**Finding the strain along [100] under uniaxial stress that gives TiWO4 (P2_1/c) a chosen transverse strain**

At which strain along [100] under uniaxial stress does the transverse strain of TiWO4 (P2_1/c) reach 0.8 %, within 0.1 %? This section answers the question with PET-OMat-S calculations in UPET. You may choose only among -2, -1, +1 and +2 %, since no other settings can be run.

At -1 %, the first run gives a value of 0.4 %.

We know that a crystal that is stretched in one direction usually shrinks across it. With the current value too low, this points to -2 % as the next setting, which gives 0.8 %.

With this result close enough to 0.8 %, the search ends after two runs.